Objective: one of 11 crystals of space group Immm with a Fermi velocity of 12.428 ×10⁵ m/s, to within 0.400 ×10⁵ m/s. Method: PBEsol in GPAW, one candidate per run. Earlier calculations give the volume per atom of each candidate:

```
candidate  volume per atom (Å³)
InSb                      26.41
TaPd2                     15.30
AlCo2Rh                   12.06
Al2Cu                     14.35
AlCo2Ir                   12.15
NiIr2                     12.90
Ni2Mo                     11.89
Ta2WMo                    16.43
GaBSbAs                   18.14
CoMo3                     14.22
ZnAl2                     15.71
```

Candidates are ordered using a trend found earlier for crystals of space group Immm, in which a larger volume per atom mostly goes with a higher Fermi velocity. The first calculation, for Ta2WMo, yields 5.959 ×10⁵ m/s. The result is too low. Next is a crystal with a larger volume per atom: InSb, with 26.41 Å³. It gives 12.293 ×10⁵ m/s. This crystal meets the criterion. The search ends after two runs.